At which share of Al replaced by B does AlP (zinc blende) reach a maximum zone-centre vibration frequency of 701 cm⁻¹, within 10 cm⁻¹? PBEsol calculations in the unnamed plane-wave code answer this. The calculations can be run at 0, 25, 50, 75 and 100 % and at no other setting.

The first run, at 0 %, gives 434 cm⁻¹.

With the extreme setting the value is too low, which leaves settings on one side only. 25 % comes next and gives 582 cm⁻¹.

A linear estimate puts the target at about 45 %, so 50 % is next and gives 666 cm⁻¹.

The trend is right but too small, so 100 % follows and gives 811 cm⁻¹.

Since the target falls between 50 % and 100 %, the run at 75 % follows and gives 699 cm⁻¹.

This is within the tolerance of the target, so the search ends.

Between the runs, an interpolation puts exactly 701 cm⁻¹ at about 75.4 %.